### Setting the mean nearest-neighbour distance of CuO (P4_2/mmc) by varying the pressure

Using PET-MAD-S 1.6 in UPET, we search for the pressure at which the mean nearest-neighbour distance of CuO (P4_2/mmc) equals 1.910 Å, give or take 0.001 Å. Since calculations could be done at 0, 2, 4, 6 and 8 GPa only, the question must be answered among these values.

We begin at 0 GPa and obtain 1.932 Å. With the value too high, the relevant fact is that pressure usually brings the atoms closer together. Accordingly the next run uses 2 GPa, giving 1.924 Å.

The linear estimate from the last two runs is about 5.5 GPa. The nearest setting we can use is 6 GPa, giving 1.910 Å. We have thus reached 1.910 Å within the tolerance, and the search finishes here.